At what share of In replaced by Sc does the formation energy of GaIn3O6 (R3) reach -3.20 eV/atom, to within 0.07 eV/atom? This is answered with a series of MACE-MPA-0 calculations in MACE. Runs are possible at 0, 33.3, 66.7 and 100 % and at no other setting.

The search begins with a run at 33.3 %. The result is -2.24 eV/atom. The value is above the target. With only one point, the direction is not yet known, so the next run is at 0 %, giving -1.77 eV/atom. This moved away from the target. Going in the opposite direction, 100 % gives -3.23 eV/atom. The result is close enough to -3.20 eV/atom, and the search stops here after three runs. Interpolated between runs, the exact value of -3.20 eV/atom corresponds to about 98.0 %.